For Ba2SrTi3O9 (Amm2), we search for the biaxial strain in the (001) plane that brings the volume per atom to 12.72 Å³ within 0.03 Å³. Each run is a PET-OMAD-S calculation in UPET 0.3.1. For this question the available settings are -1.6, -0.8, 0, +0.8 and +1.6 %. Intermediate values cannot be run.

The first run, at −1.6 %, gives 12.15 Å³. The result so far is too low, and stretching a crystal usually gives it more volume. On that basis the search continues with −0.8 %, which returns 12.28 Å³. The last two points, joined by a straight line, suggest about +1.91 %. We take the nearest available setting, +1.6 %, which gives 12.72 Å³. This meets the target of 12.72 Å³ within the tolerance, so no further runs are needed.